The question addressed is which biaxial strain in the (001) plane brings the density of W3MoSe8 (Imm2) to 9.047 g/cm³, within 0.020 g/cm³. Answers are obtained from PBE+D3(BJ) calculations carried out in VASP. Within this study, a crystal can be evaluated at -1, -0.5, 0, +0.5 and +1 % only.

The first run, at 0 %, gives 8.924 g/cm³. The result up to this point is too low. Given that stretching a crystal usually lowers its density, the setting -0.5 % is examined next. It gives 9.002 g/cm³. A linear estimate from the last two runs places the target near -0.79 %. The closest setting available is -1 %, which yields 9.081 g/cm³. The search ends without a setting that satisfies the tolerance. Between the neighbouring settings -1 % and -0.5 % the result passes the target of 9.047 g/cm³, but neither is close enough. The best available is -1 %, at 9.081 g/cm³. Linear interpolation places the target at about -0.78 %.